# Searching crystals that contain phosphorus for a chosen formation energy

Among 12 crystals that contain phosphorus, one was sought with a formation energy of −0.2610 eV/atom, within 0.0100 eV/atom. The PBEsol+D3 calculations, run in SIESTA, took one candidate at a time. Before the search, the mean atomic mass was on hand for all candidates:

```
candidate     structure  mean atomic mass (u)
MgCdGe2P4           I-4                    51
AlIn4BiP4            Cm                    82
GaInP2             P3m1                    62
BaLi2MgAsPO8         P3                    29
In6SbAs3P2           Cm                    91
Ga6Sb2AsP3           P1                    69
CdGeP2            I-42d                    62
In6Sb2As3P         Pmm2                    99
In2AsP            P-4m2                    84
Cd2PCl             P3m1                    73
Al6SbAs3P2           Cm                    48
Ga3AsP2              Cc                    58
```

This rule held for crystals that contain phosphorus in earlier results: those with a higher mean atomic mass mostly had a higher formation energy. It shaped the order of the search.

1. First came In6Sb2As3P, and its formation energy turned out to be −0.1279 eV/atom.
2. Too high, and the search moved to a lower mean atomic mass, choosing In2AsP (84 u), which gave −0.1887 eV/atom.
3. Fitting a straight line to the two latest results gave a mean atomic mass of about 66 u. The nearest remaining candidate, Ga6Sb2AsP3 with 69 u, yielded −0.2618 eV/atom.

This crystal met the target, and the search ended there.